## Crystals of space group P2/m with a given shear modulus

Target: a shear modulus of 20.38 GPa (within 2.00 GPa) among 11 crystals of space group P2/m. Candidates are calculated one at a time with PET-OMat-S using UPET 0.3.1. Earlier calculations give the mean nearest-neighbour distance of each candidate, listed below.

```
candidate     mean nearest-neighbour distance (Å)
Pb4Te2SeS                                  3.1202
CoNi2AuSn4                                 2.5765
CoNiAu2Sn4                                 2.6416
NiPdIrRuSi8                                2.4106
Au3PdSn4                                   2.8011
Ge4Te2SeS                                  2.8424
NiIr2RuSi8                                 2.4036
ZnReS4                                     2.3224
Zr2Hf3TiN6                                 2.2374
CaLuScTe2Se2                               2.8183
MnFe3                                      2.4347
```

Earlier results for crystals of space group P2/m show that those with a larger mean nearest-neighbour distance mostly have a lower shear modulus. This trend guides the choice of candidates, and it applies only to crystals of space group P2/m.

The search begins with MnFe3, whose shear modulus comes out at 80.61 GPa.

Too high: the search moves to a larger mean nearest-neighbour distance, choosing Ge4Te2SeS (2.8424 Å). The result is 30.62 GPa.

This is too high, so a crystal with a larger mean nearest-neighbour distance is next: Pb4Te2SeS, with 3.1202 Å. It gives 21.60 GPa.

Target reached: Pb4Te2SeS gives 21.60 GPa, after three runs in total.